How to pick, from crystals of space group P2/m, a crystal with a chosen shear modulus

We want to find, among 14 crystals of space group P2/m, a crystal with a shear modulus of 16 GPa, allowing 3 GPa either way. The shear modulus is calculated for one candidate after another with SevenNet-l3i5 in SevenNet 0.13.0. Before we start, it helps to look at the mean nearest-neighbour distance of each candidate, which is known from earlier calculations.

```
candidate   mean nearest-neighbour distance (Å)
MnFeB8                                   1.7711
MgZnSi2O6                                1.7757
Rb2Cd8AsP5                               2.7398
CoNi2Pt                                  2.5544
ZnHgPb6S8                                2.6624
NbMoTe2Se2                               2.6505
HfTiMo2                                  2.7390
Y3Sc2AlN6                                2.2777
CoNi4Ru3                                 2.5274
Zr2HfSiO8                                1.9734
HfSiSn2O8                                1.9613
Co5Ni                                    2.4666
Ni2CuPdSn4                               2.6184
HfGeSn2O8                                2.0156
```

When we look at earlier results for crystals of space group P2/m, a larger mean nearest-neighbour distance tends to go with a lower shear modulus. That gives us a sensible way to choose.

1. To begin, we take MgZnSi2O6, which gives 45 GPa.
2. Too high. The next candidate should have a larger mean nearest-neighbour distance, so we take HfGeSn2O8, at 2.0156 Å, and get 92 GPa.
3. The result for HfGeSn2O8 moved away from the target, against the rule of thumb. So the mean nearest-neighbour distance is not all that counts, and we go on with the search. We are above the target, so we go to HfTiMo2, whose mean nearest-neighbour distance of 2.7390 Å is larger. This gives 26 GPa.
4. To bring the value down toward the target, we try Rb2Cd8AsP5, with a larger mean nearest-neighbour distance of 2.7398 Å. The result is 16 GPa.

We are now close enough to the target of 16 GPa, and this crystal is the one we wanted.